### Search over strain along [0001] under uniaxial stress for a chosen Fermi velocity of AgPt (WC type)

A Fermi velocity of 8.85 ×10⁵ m/s, within 0.01 ×10⁵ m/s, is targeted for AgPt (WC type) by varying the strain along [0001] under uniaxial stress. All runs were made in FLEUR MaX-R8.1 with PBE. All structures were relaxed with PBEsol before these calculations were carried out. The available settings are limited to 0, +0.75, +1.5 and +2.25 %.

Starting at 0 %, the result is 8.79 ×10⁵ m/s. The first run was made at an extreme of the available settings, and its result was too low. Only settings on one side therefore remain, so +0.75 % was tried next. This gave 8.85 ×10⁵ m/s. With this, the tolerance is satisfied and the search was stopped.